The task: find the thickness of a film with (110) faces at which the mean nearest-neighbour distance of Li2S (antifluorite) comes to 2.4030 Å, within 0.0030 Å. The runs use PBEsol in VASP 6.6.1. Each run must use one of the listed settings. These are 4, 10.1, 16.1 and 22.1 Å.

Run one is at 16.1 Å. It yields 2.4182 Å. The result is too high. One run says nothing about direction. So 4 Å is tried. The result is 2.3625 Å. The target lies between the results at 4 Å and 16.1 Å. So 10.1 Å, between the two, comes next. It gives 2.4028 Å. This is within the tolerance. The search ends.